### Search for the biaxial strain in the (100) plane at which WSnO5 (Pm) reaches a given minimum direct gap

Task: find the biaxial strain in the (100) plane at which the minimum direct gap of WSnO5 (Pm) reaches 1.452 eV, within 0.040 eV. Each run calculates the minimum direct gap with optB86b-vdW in VASP. Crystal structures come from a prior relaxation with PBE. Runs are possible only at -0.8, 0, +0.8 and +1.6 %.

The first run, at 0 %, gives 1.119 eV. To find the direction from a result that is too low, a second run is made at -0.8 %, giving 1.433 eV. This is within the tolerance, so the search ends.